**Selection of a crystal by density from crystals with the half-Heusler structure**

Among 9 crystals with the half-Heusler structure, we search for one with a density of 10.16 g/cm³, within 0.10 g/cm³. Candidates are calculated one at a time with PW91 in SIESTA 5.4.2.

Each candidate's mean atomic mass is already available, as listed below.

<table>
<tr><th>candidate</th><th>mean atomic mass (u)</th></tr>
<tr><td>YPtBi</td><td>164.3</td></tr>
<tr><td>ZnNiSb</td><td>81.9</td></tr>
<tr><td>CoMoSi</td><td>61.0</td></tr>
<tr><td>MnNiSb</td><td>78.5</td></tr>
<tr><td>ScPtBi</td><td>149.7</td></tr>
<tr><td>TiNiSb</td><td>76.1</td></tr>
<tr><td>HfNiSi</td><td>88.4</td></tr>
<tr><td>NaLiS</td><td>20.7</td></tr>
<tr><td>PtMoSi</td><td>106.4</td></tr>
</table>

Among crystals with the half-Heusler structure, a higher mean atomic mass has mostly gone with a higher density in earlier results. The search uses this as a guide.

1. MnNiSb comes first and gives 7.50 g/cm³.
2. The value is below the target. A candidate with a higher mean atomic mass, PtMoSi at 106.4 u, gives 10.13 g/cm³.

This lies within tolerance, so this crystal is the one sought.